Goal: the biaxial strain in the (0001) plane at which the in-plane stress of GaAs (wurtzite) reaches 3.3 GPa, within 0.4 GPa. Calculations with PBE in VASP answer this. Calculations can be run at -2.4, -1.2, +1.2 and +2.4 % and at no other settings.

Starting at +1.2 % gives 1.7 GPa. It is known that more stretching needs more tensile stress. With the value too low, the next setting is +2.4 %, and it gives 3.1 GPa. This is close enough to the target, and the search ends after two runs.